## WSnO5 (I4mm): setting the mean nearest-neighbour distance by pressure

Goal of this search: a mean nearest-neighbour distance of 1.834 Å for WSnO5 (I4mm), with a tolerance of 0.002 Å. The setting varied is pressure. Calculations use r2SCAN in the unnamed code. The choice of settings is fixed. Calculations can be done at 0, 3, 6 and 12 GPa, and at no other values.

At 0 GPa, the first run gives 1.852 Å. We know that pressure usually brings the atoms closer together. The current value is too high. This points to 6 GPa as the next setting. The result is 1.833 Å. It meets the tolerance. In total the search took two runs.